### SiGePb2C4 (P3m1): pressure required for a given minimum direct gap

Calculations with G0W0@PBE in VASP 6.6.1 were used to find at which pressure the minimum direct gap of SiGePb2C4 (P3m1) came to 1.043 eV, within 0.030 eV. The crystal structures had been relaxed beforehand with PBE. The runs were restricted to the following settings: 0, 5, 10 and 15 GPa.

At 0 GPa, the starting point, the result was 0.811 eV. The first run, at an extreme setting, had fallen short of the target. With only one direction open, 10 GPa came next. Its result was 1.224 eV. A straight line through the last two runs reached the target at about 5.6 GPa. The nearest available setting, 5 GPa, gave 1.042 eV. The target of 1.043 eV was thereby met within the tolerance, and the search ended after three runs.